This entry follows a search through 13 point defects in crystals that contain oxygen for a change in volume per atom of 1.40 %, within 0.10 %. Each candidate is calculated in turn with PBEsol, using Quantum ESPRESSO 7.5. Earlier calculations give the distance to the site's neighbours of each candidate, listed below.

| candidate | crystal structure | defect | mean distance to neighbours (Å) |
|---|---|---|---|
| Ni2SiO4 | spinel | Ge-doped, cell of 28 atoms | 1.7913 |
| InGaZnO4 | R3m | Hg-doped, cell of 28 atoms | 2.1410 |
| Al6O | R-3m | F-doped, cell of 28 atoms | 1.9628 |
| Sr2HfTiO6 | I4/m | Zr-doped, cell of 40 atoms | 2.0582 |
| Zn3Cd2O5 | I-4m2 | 6.67% In | 2.0704 |
| Ca2Mn3O8 | C2/m | Cr-doped, cell of 26 atoms | 1.9305 |
| BaSnO3 | cubic perovskite | Nb-doped, cell of 35 atoms | 1.9912 |
| NiCO3 | R-3c | Au-doped, cell of 40 atoms | 2.2652 |
| ScZnInO4 | R3m | Au-doped, cell of 28 atoms | 2.2155 |
| Sr2TiRuO6 | P4/mmm | N-doped, cell of 40 atoms | 1.7851 |
| CdO | zinc blende | Al-doped, cell of 32 atoms | 1.8004 |
| Mg2ZrO4 | Imma | La-doped, cell of 28 atoms | 2.3077 |
| HfNbO4 | P-4m2 | Ta-doped, cell of 24 atoms | 1.9062 |

In earlier results for point defects in crystals that contain oxygen, the ones with a larger distance to the site's neighbours have mostly had a larger change in volume per atom too. We use this to pick the next candidate.

First up is Au-doped ScZnInO4. Its change in volume per atom comes out at 2.02 %. Too high. We move to a smaller distance to the site's neighbours and try Hg-doped InGaZnO4 (2.1410 Å), which gives 3.44 %. Hg-doped InGaZnO4 didn't behave as the rule of thumb suggests, and the result drifted from the target. Other factors besides the distance to the site's neighbours matter here, and we keep going. Since that is too high, we pick Cr-doped Ca2Mn3O8, whose distance to the site's neighbours is smaller at 1.9305 Å. Its result is 0.35 %. From the last two results, a straight line suggests a distance to the site's neighbours of roughly 2.0020 Å. We try Nb-doped BaSnO3 (1.9912 Å), the nearest remaining, and get 1.34 %. That matches the target of 1.40 %, so the search ends here.